**Candidates among crystals of space group P4mm with a prescribed mean nearest-neighbour distance**

A crystal with a mean nearest-neighbour distance of 2.28 Å, to within 0.03 Å, is to be found among 14 crystals of space group P4mm. Each candidate is calculated in turn with PBE+D3(BJ) in GPAW.

Known values of the mean atomic mass for the candidates are given in the following table.

```
candidate  mean atomic mass (u)
Cu4Te3Se                     89
In4Cu3Sn                     96
Cu2TeS                       72
CaZrI2O2                     70
AlCuCl2F2                    33
Zn2HgBiP                    114
InCuCl2F2                    48
TiHgBi2O6                    76
Fe4Te3Se                     86
Li2Be2CS                     13
AgBiO2                       87
SrZrBr2O2                    62
Zn2HgAsP                     87
Mn4Te3Se                     85
```

Among crystals of space group P4mm, a higher mean atomic mass has mostly been found together with a larger mean nearest-neighbour distance in earlier results, and the selection was guided accordingly.

1. In4Cu3Sn is calculated first. A mean nearest-neighbour distance of 2.82 Å is obtained.
2. A crystal with a lower mean atomic mass is required, as the last value is too high. AlCuCl2F2, whose mean atomic mass is 33 u, yields 1.98 Å.
3. A crystal with a higher mean atomic mass is required, as the last value is too low. SrZrBr2O2, whose mean atomic mass is 62 u, yields 2.49 Å.
4. A straight line through the last two results puts the target at a mean atomic mass of about 50 u. Of the remaining candidates, InCuCl2F2 comes closest (48 u), and it gives 2.28 Å.

The target of 2.28 Å is matched within the tolerance by this crystal, and the search was closed after four runs.